Runs in Quantum ESPRESSO with PBEsol are used to find the strain along [0001] under uniaxial stress at which the mean nearest-neighbour distance of Cd3Te2Se (P3m1) comes to 2.721 Å, to within 0.001 Å. No setting other than -1, 0, +1 and +2 % can be run.

At 0 %, the first calculation gives 2.725 Å. -1 % is tried next because the value so far is too high and stretching a crystal usually moves its atoms apart. The result is 2.721 Å. That meets the target of 2.721 Å within the tolerance, so no further runs are needed.